**On the strain along [0001] under uniaxial stress at which AlGaInN3 (P3m1) attains a set minimum direct gap**

For AlGaInN3 (P3m1), the strain along [0001] under uniaxial stress is varied until the minimum direct gap equals 0.889 eV within 0.020 eV. All runs use PBEsol in PySCF 2.15.1. Runs can be performed at the following settings only: -2.4, -1.2, 0, +1.2 and +2.4 %.

First, 0 % is tried, giving 0.811 eV. Too low. Since one run does not show which way to go, -1.2 % is tried next and gives 0.889 eV. With this, the target of 0.889 eV is matched within the tolerance. The search ends here.